This search uses PBEsol in Quantum ESPRESSO to find out at which pressure the maximum zone-centre phonon frequency without LO shift of GaInN2 (P3m1) comes to 696.5 cm⁻¹, within 2.0 cm⁻¹. The available settings are limited to 0, 3, 6 and 9 GPa.

First up is 0 GPa, giving 647.0 cm⁻¹. Run one used an extreme setting, and its value was too low. That leaves settings on one side only, and 3 GPa comes next, giving 663.7 cm⁻¹.

A linear estimate from the last two runs points to about 8.9 GPa. The closest setting we can use is 9 GPa, and it gives 696.4 cm⁻¹. This result is within tolerance, and the search is done.